Calculations with LDA in GPAW were used to determine at which biaxial strain in the (0001) plane the volume per atom of WSe2 (P6_3/mmc) came to 19.785 Å³, within 0.050 Å³. Runs could be performed only at 0, +1, +2 and +3 %.

Starting at 0 %, the first result was 19.467 Å³. At this stage the result was too low. It is known that stretching a crystal usually gives it more volume, so the search moved to +1 %. There the value was 19.767 Å³. That value was close enough to 19.785 Å³, and no further runs were made. In total the search took two runs.